**Finding the share of In replaced by Ga that gives AlIn3SbP3 (Cm) a chosen lattice parameter a**

This section searches for the share of In replaced by Ga that gives AlIn3SbP3 (Cm) a lattice parameter a of 7.233 Å, within 0.020 Å, using PBEsol in VASP 6.6.1. Runs are limited to 0, 16.7, 66.7, 83.3 and 100 %, and no other setting can be chosen.

A first run at 100 % yields 6.870 Å. The first run used the setting at one end of the available range, and its result was too low. That leaves only the settings on one side, so the workflow moves on to 83.3 %, which gives 6.906 Å. The last step went the right way but not far enough, so the next run is at 66.7 %, further on. It gives 6.990 Å. The linear estimate from the last two runs is about 19 %, so the next run is at 16.7 %, the nearest available setting. It gives 7.176 Å. From a straight line through the last two points, the target should lie near 1 %. The nearest setting we can use is 0 %, and it gives 7.241 Å. This meets the target within the tolerance, and the search is complete after five runs.